The task is to find the biaxial strain in the (100) plane that gives HfTi2NbO8 (Cm) a mean nearest-neighbour distance of 1.9118 Å. The result may differ from the target by 0.0009 Å. Each run uses PBEsol in the unnamed plane-wave code. The available settings are limited to -1.6, -0.8, 0, +0.8 and +1.6 %.

The search starts at 0 %. The result is 1.9067 Å. The last value was too low. It is known that stretching a crystal usually moves its atoms apart. We therefore try +1.6 %. With this setting the result is 1.9160 Å. A linear estimate from the last two runs puts the target near +0.88 %. The closest setting that can be used is +0.8 %. The run there gives 1.9115 Å. This value is close enough to 1.9118 Å. The search ends after three runs.